This search finds the pressure for which GdZn (CsCl type) reaches a density of 8.35 g/cm³, with a tolerance of 0.01 g/cm³. Runs use PBEsol in VASP 6.6.1. Permitted settings for the runs are 0, 0.5, 1 and 1.5 GPa. Intermediate values are not available.

The search begins at 1 GPa, with a result of 8.48 g/cm³. Pressure raises the density. As the value is too high, 0 GPa is the next setting to try. It gives 8.35 g/cm³. The result lies within the tolerance, and no further runs are needed.